Using SevenNet 0.13.0 with SevenNet-0, we go through 14 sodium-doped crystals that contain oxygen, one at a time, to find a change in volume per atom of 2.9 % within 0.2 %. Earlier calculations give the distance to the site's neighbours of each candidate, listed below.

```
candidate   crystal structure                      defect  mean distance to neighbours (Å)
CaCuO2                 P4/mmm  Na-doped, cell of 32 atoms                           2.5977
K2CaC2O6                 R-3m  Na-doped, cell of 44 atoms                           2.9701
AlGaCu2O4               P-3m1  Na-doped, cell of 32 atoms                           2.0766
Mg2Al3GaO8               C2/m  Na-doped, cell of 28 atoms                           2.1805
Mg2NbAlO6                  R3  Na-doped, cell of 40 atoms                           2.3121
Ta2O5                    C2/c  Na-doped, cell of 28 atoms                           2.3038
LiNbO3                    R3c  Na-doped, cell of 40 atoms                           2.3360
ZrO2                   P2_1/c  Na-doped, cell of 24 atoms                           2.4176
Li2TaNbO6                  R3  Na-doped, cell of 40 atoms                           2.3362
KPd2O3                   R-3m  Na-doped, cell of 48 atoms                           2.6841
CaTiSiO5                 C2/c  Na-doped, cell of 32 atoms                           2.5385
Sr2HfRuO6                I4/m  Na-doped, cell of 30 atoms                           2.8771
GeO2                 P4_2/mnm  Na-doped, cell of 48 atoms                           2.1544
IrO2                 P4_2/mnm  Na-doped, cell of 24 atoms                           2.1824
```

Among sodium-doped crystals that contain oxygen, a larger distance to the site's neighbours has mostly gone with a smaller change in volume per atom in earlier results, which helps us decide what to try.

For Na-doped CaTiSiO5, the first candidate, we obtain 0.9 %. That is too low, so the next candidate should have a smaller distance to the site's neighbours: Na-doped Ta2O5, with 2.3038 Å. It gives 5.9 %. A linear estimate from the last two results points to a distance to the site's neighbours near 2.4446 Å. Among those left, Na-doped ZrO2 is closest with 2.4176 Å, and its result is 2.8 %. That matches the target of 2.9 %, so this is the crystal we were looking for, found after three runs.